**Which of the crystals of space group P3m1 has the wanted Debye temperature**

Question: which of 14 crystals of space group P3m1 has a Debye temperature of 460 K, within 10 K? The Debye temperature is calculated with PET-OMat-S in UPET, one candidate at a time. The mean nearest-neighbour distance of each candidate is known from earlier calculations and listed below.

\begin{tabular}{lr}
\hline
candidate & mean nearest-neighbour distance (Å) \\
\hline
Cu2NCl & 2.0066 \\
Co3SiGe & 2.3208 \\
In2Cu2Au & 2.6334 \\
HfVWC3 & 2.1707 \\
MgZn2HgS4 & 2.4037 \\
ZrHfTaN3 & 2.2364 \\
VGeSnC & 2.1401 \\
Zn2HgTe2Se & 2.6253 \\
Al3BiSbP & 2.5523 \\
Al2In4P3N3 & 2.2113 \\
TaGeC2 & 2.0352 \\
Al3CoCu & 2.4337 \\
CoNiPd2 & 2.5287 \\
Mg3Zn2CdTe6 & 2.7535 \\
\hline
\end{tabular}

Guide: among crystals of space group P3m1, earlier results link a larger mean nearest-neighbour distance with a lower Debye temperature in most cases.

For Al3BiSbP, the first candidate, the Debye temperature is 276 K. To raise the result, the next crystal has a smaller mean nearest-neighbour distance: ZrHfTaN3, 2.2364 Å, giving 462 K. That is the crystal we were looking for, found after two runs.